**Finding the pressure that gives W (bcc) a set elastic constant C11**

Find, with PBEsol in VASP 6.6.1, the pressure that gives W (bcc) an elastic constant C11 of 571 GPa within 2 GPa. The available settings are 0, 2, 4 and 8 GPa, and no others.

At 0 GPa: 547 GPa.

With the extreme setting the value is too low, which leaves settings on one side only. 4 GPa comes next and gives 571 GPa.

This is within the tolerance of the target, so the search ends.